For SiC (zinc blende), we look for the biaxial strain in the (110) plane that gives a volume per atom of 9.71 Å³ within 0.02 Å³, using Tersoff calculations in LAMMPS 22 Jul 2025. The setup permits runs at -2.25, -1.5, -0.75 and 0 %. No intermediate or further settings enter the calculation.

We begin with a run at 0 %. It gives 10.09 Å³. So far the value is too high. We know that stretching a crystal usually gives it more volume. The next run therefore uses -0.75 % and returns 9.95 Å³. A straight line through the two latest runs points to about -2.04 %. The closest available setting, -2.25 %, returns 9.70 Å³. The value falls within the tolerance. We stop the search.